We search 12 crystals of 5 elements for a mean nearest-neighbour distance of 2.6953 Å, allowing 0.0300 Å either way. One candidate at a time, the mean nearest-neighbour distance is calculated with PBE in GPAW.

The mean atomic mass of the candidates is already available and is listed here.

| candidate | mean atomic mass (u) |
|---|---|
| Ba4Zr2Hf2S11O (I4/mmm) | 73 |
| TaFeGePbO6 (F-43m) | 61 |
| ZnCd3Te2SeS (Cm) | 96 |
| NiCuAg2Au4Sn4 (C2/m) | 133 |
| Cu2AgAuPd2Sn2 (Pm) | 110 |
| Na2AgAuTeSe (Pmm2) | 93 |
| Cs3KAg2BiSb (Pm) | 123 |
| Sc2Ta2Al3GaSi4 (C2) | 60 |
| CsK3Ag2BiSb (Pm) | 100 |
| ZrHfTi3W3Si8 (Pmm2) | 74 |
| AlGaInSb2As (Cm) | 88 |
| NbVW2Si4Ge4 (Pmmm) | 76 |

Earlier results show that, for crystals of 5 elements, the mean nearest-neighbour distance is mostly larger where the mean atomic mass is higher. This is the rule we use to pick candidates.

1. The search opens with CsK3Ag2BiSb, whose calculated mean nearest-neighbour distance is 3.2287 Å.
2. The result is above the target. We therefore move to a lower mean atomic mass and try Sc2Ta2Al3GaSi4 (60 u), which gives 2.6785 Å.

This crystal matches the target of 2.6953 Å, so the search ends after two runs.